The target is an elastic constant C12 of 16.4 GPa with a tolerance of 3.0 GPa, among 10 crystals that contain chlorine. Calculations use PET-OMat-S in UPET, one candidate at a time. Known formation energies from earlier calculations, one per candidate:

```json
[
  {"candidate": "Fe2NCl", "structure": "P3m1", "formation energy (eV/atom)": -0.1833},
  {"candidate": "ScTaP2Cl2", "structure": "R-3m", "formation energy (eV/atom)": -0.5408},
  {"candidate": "BaNa2NCl", "structure": "P4/mmm", "formation energy (eV/atom)": -0.7809},
  {"candidate": "CsRbCa2Cl6", "structure": "P4/mmm", "formation energy (eV/atom)": -2.4358},
  {"candidate": "Li6VBr2Cl6", "structure": "Fm-3m", "formation energy (eV/atom)": -1.7506},
  {"candidate": "Ni2PCl", "structure": "P-4m2", "formation energy (eV/atom)": -0.2831},
  {"candidate": "Ag3AuCl4", "structure": "I4/mmm", "formation energy (eV/atom)": -0.4120},
  {"candidate": "Li5BrCl4", "structure": "I4/mmm", "formation energy (eV/atom)": -1.8949},
  {"candidate": "MnCdAsCl", "structure": "R3m", "formation energy (eV/atom)": -0.2953},
  {"candidate": "KMoAsCl2", "structure": "P-6m2", "formation energy (eV/atom)": -0.8739}
]
```

Earlier results for crystals that contain chlorine show that those with a higher formation energy mostly have a higher elastic constant C12. This guides the choice. For Ni2PCl, the first candidate, the calculated elastic constant C12 is 31.9 GPa. To bring the value down, the next choice has a lower formation energy: Ag3AuCl4, with -0.4120 eV/atom, giving 56.6 GPa. Ag3AuCl4 goes against the rule of thumb, since its result lies further from the target. The formation energy alone does not decide the outcome. Since the value exceeds the target, we pick KMoAsCl2, with a lower formation energy of -0.8739 eV/atom. Its result is 61.9 GPa. The result for KMoAsCl2 moved away from the target, against the rule of thumb, so the formation energy is not all that counts. The search continues. Since the value exceeds the target, we pick Li6VBr2Cl6, with a lower formation energy of -1.7506 eV/atom. Its result is 15.9 GPa. This is the crystal the search was looking for. It took four runs.